Finding a crystal with a target elastic constant C11 among crystals of space group R3

We screen 11 crystals of space group R3 for an elastic constant C11 of 317 GPa, allowing 6 GPa, with sequential SevenNet-l3i5+D3(BJ) calculations in SevenNet 0.13.0.

Earlier calculations provide the mean nearest-neighbour distance of each candidate, listed in the following table.

```
candidate  mean nearest-neighbour distance (Å)
MgCdSn2O6                               2.0811
Y3SbO6                                  2.2318
LuAlGa2S6                               2.4082
ScGa2InO6                               1.9783
Al5GaN6                                 1.8923
Mg2GeSnO6                               1.9636
Na2NbBiO6                               2.0711
Mg2TiGeO6                               1.9074
ScGaIn2O6                               2.0420
La5ScO9                                 2.2693
ScIn3O6                                 2.1149
```

The choice of candidates follows a trend seen in earlier results for crystals of space group R3. In these, a larger mean nearest-neighbour distance usually comes with a lower elastic constant C11.

We start with ScGaIn2O6 and obtain an elastic constant C11 of 288 GPa. Since the result is too low, the next candidate has a smaller mean nearest-neighbour distance. ScGa2InO6 (1.9783 Å) gives 303 GPa. From a straight line through the two most recent results, the target corresponds to a mean nearest-neighbour distance of about 1.9188 Å. The closest remaining crystal is Mg2TiGeO6 (1.9074 Å), with a result of 325 GPa. A linear estimate from the last two results places the target near a mean nearest-neighbour distance of 1.9332 Å. The nearest remaining candidate, Mg2GeSnO6 with 1.9636 Å, yields 316 GPa. The crystal thus meets the target of 317 GPa, and no further candidate is needed.